### Screening crystals of space group Pm that contain sulfur for a target minimum direct gap

We searched among 14 crystals of space group Pm that contain sulfur for one with a minimum direct gap of 1.782 eV, within 0.080 eV, calculating the minimum direct gap with PBE in VASP for one candidate at a time.

The candidates and their formation energy, taken from earlier calculations, are summarised in the following table.

```
candidate    formation energy (eV/atom)
Cd8Te3Se2S3                      -0.536
Mg3Zn4CdS8                       -0.999
TaSbS5                           -0.379
Mg4TeSe2S                        -1.177
BaSr7Zn4S12                      -1.659
Zn4Te2SeS                        -0.557
BaZn4Pb7S12                      -0.700
Zn2Pb2Se3S                       -0.471
Zn3GeTeSe2S                      -0.462
ZnCdSeS                          -0.666
KNaH2S2                          -0.709
Zr2SbAs3S12                      -0.437
Zn3PbTeSe2S                      -0.512
Zn2Cd2SeS3                       -0.657
```

Earlier results for crystals of space group Pm that contain sulfur link a higher formation energy to a smaller minimum direct gap in most cases, and this tendency served as a guide in choosing among them.

The first candidate, BaSr7Zn4S12, gives a minimum direct gap of 2.359 eV. As the value lies above the target, the search continued with Mg4TeSe2S, which has a higher formation energy of -1.177 eV/atom and gives 1.831 eV. This candidate is accordingly the crystal in question, which brought the search to an end.